## Searching among crystals of space group P6_3/mmc for a crystal with a set volume per atom

The task is to find, among 11 crystals of space group P6_3/mmc, one with a volume per atom of 17.516 Å³ to within 0.700 Å³. I run PBE in VASP 6.6.1 for one candidate after another. I start from the known mean atomic mass of the candidates, listed here.

```
candidate  mean atomic mass (u)
ZrWN2                     75.77
CdAg2                    109.38
NbN                       53.46
Y3Mn6NiC2                 56.59
Zr4AlC3                   53.49
HfPd3                    124.44
BaZrO3                    55.31
Au                       196.97
NaAuTe                   115.85
RbNiI3                   104.97
Hf2Fe3Ge                  99.52
```

Earlier results for crystals of space group P6_3/mmc show that those with a higher mean atomic mass mostly have a larger volume per atom. I use this to choose the next candidate. My first run is for NaAuTe, and the result is 27.706 Å³. Above the target. A crystal with a lower mean atomic mass comes next, BaZrO3 with 55.31 u, giving 17.446 Å³. That matches the target of 17.516 Å³ within the tolerance, and I stop after two runs.